## Screening crystals that contain molybdenum for a wanted effective hole mass

Which of 11 crystals that contain molybdenum has an effective hole mass of 0.99 mₑ, within 0.02 mₑ? The effective hole mass is calculated with LDA in CP2K, one candidate at a time.

Known minimum direct gaps of the candidates, from earlier calculations:

```
candidate	structure	minimum direct gap (eV)
MoSeS	C2/m	1.377
MoTe2	P6_3/mmc	1.048
Mo2Se3S	Imm2	1.081
MoS2	P6_3/mmc	1.776
Mo3Se2S4	Cm	1.343
CrMoSe4	P-6m2	0.608
Mo4Se5S3	Cm	1.385
Mo2SeS3	Pm	1.501
MoSeS	R3m	1.734
Mo2Se3S	P-3m1	1.494
Mo2TeSe3	Cm	1.117
```

In earlier results for crystals that contain molybdenum, minimum direct gaps and effective hole masses mostly move in opposite directions, a larger minimum direct gap going with a smaller effective hole mass. This guides the choice.

The first candidate is Mo2Se3S (P-3m1), with an effective hole mass of 0.86 mₑ.

Below the target, so a smaller minimum direct gap is needed: Mo3Se2S4, at 1.343 eV, gives 0.75 mₑ.

Against the rule of thumb, Mo3Se2S4 lands further from the target. Minimum direct gap alone does not decide, and the search goes on. Since the value is too low, MoTe2 follows, with its smaller minimum direct gap of 1.048 eV. The result is 1.20 mₑ.

By a straight line through the last two results, the target lies at a minimum direct gap of about 1.186 eV, so Mo2TeSe3 (1.117 eV) is next: 0.99 mₑ.

This crystal is therefore the answer, found after four runs.